At which biaxial strain in the (100) plane does the volume per atom of Na6CdSn2 (C2/m) reach 27.799 Å³, within 0.070 Å³? Calculations with PBEsol in VASP answer this. Runs can only be done at -3, -2, -1 and 0 %. Nothing in between is available.

At 0 %, the first calculation yields 28.419 Å³. The value so far is too high. Since stretching a crystal usually gives it more volume, the next run moves to -2 %, which gives 27.660 Å³. With the target bracketed by -2 % and 0 %, the next setting is -1 %. The result is 28.034 Å³. No available setting meets the tolerance. The neighbours -2 % and -1 % bracket 27.799 Å³, and of these -2 % comes closest at 27.660 Å³. Linear interpolation puts the target near -1.6 %.